The aim is to identify which of 9 crystals of space group R-3 has a band gap of 1.948 eV, within 0.100 eV. The band gap is calculated for one candidate at a time, using TASK in GPAW 26.7.0. All calculations were performed on structures that had been relaxed beforehand with r2SCAN.

The following table lists the candidates and their known mean atomic mass.

| candidate | mean atomic mass (u) |
|---|---|
| AgNbO3 | 50 |
| NiSnO3 | 45 |
| Lu4Ti3O12 | 54 |
| AgSbO3 | 56 |
| Te | 128 |
| AgPO3 | 37 |
| MnSnO3 | 44 |
| ZnGeO3 | 37 |
| CaSnO3 | 41 |

Previous calculations on crystals of space group R-3 show a tendency for the band gap to be smaller when the mean atomic mass is higher. This tendency informs the choice of the next candidate.

The first calculation is carried out for Te and yields a band gap of 1.183 eV.

As the result is too low, a candidate with a lower mean atomic mass is taken next. For AgSbO3 (56 u), the calculation gives 1.408 eV.

This is too low, so a crystal with a lower mean atomic mass is chosen next: MnSnO3, with a mean atomic mass of 44 u. It gives 1.890 eV.

This crystal is therefore the one sought, and the search ends after three runs.